## The Debye temperature of crystals that contain phosphorus: a search for a target value

Calculations with MACE-MPA-0 in MACE are used to search 13 crystals that contain phosphorus. The target is a Debye temperature of 229.0 K, with a tolerance of 10.0 K. One candidate is calculated at a time. The mean atomic mass requires no new calculation. The table shows it for every candidate.

```
candidate             mean atomic mass (u)
Al2GaSb3As4P2 (Cm)                   70.88
GaIn5SbAs4P (Pm)                     91.35
Ga2CuPS2 (I-4m2)                     49.68
ScNiP (half-Heusler)                 44.87
Mg2SnPBr3 (P4/mmm)                   62.57
Al8In2Sb2As3P5 (Cm)                  53.43
In4As3P (I-42m)                      89.38
Mg4PbBi2P2 (P4/mmm)                  87.15
Ga6Sb2P3N (P3m1)                     64.07
AlGa2PN2 (P3m1)                      37.57
PbSbPO6 (P312)                       50.66
In4SbP3 (I-42m)                      84.25
YOs4P12 (Im-3)                       71.85
```

Among crystals that contain phosphorus, a higher mean atomic mass mostly goes with a lower Debye temperature. We use this to guide the search.

The first candidate is Ga6Sb2P3N. Its Debye temperature comes out as 241.2 K. This is too high. The next candidate should have a higher mean atomic mass. We take Al2GaSb3As4P2, with a mean atomic mass of 70.88 u. It gives 239.7 K. The result lies above the target. We therefore turn to a crystal with a higher mean atomic mass: YOs4P12, at 71.85 u. Its value is 492.7 K. The result for YOs4P12 moved away from the target, against the rule of thumb. The mean atomic mass is not all that counts. The search continues. Since the value is too high, GaIn5SbAs4P is calculated next, its mean atomic mass (91.35 u) being higher. The result is 218.1 K. On a linear estimate, the target corresponds to a mean atomic mass of about 90.58 u. The nearest remaining candidate is In4As3P, with a mean atomic mass of 89.38 u. It yields 229.8 K. With this result the target is met. The search ends here.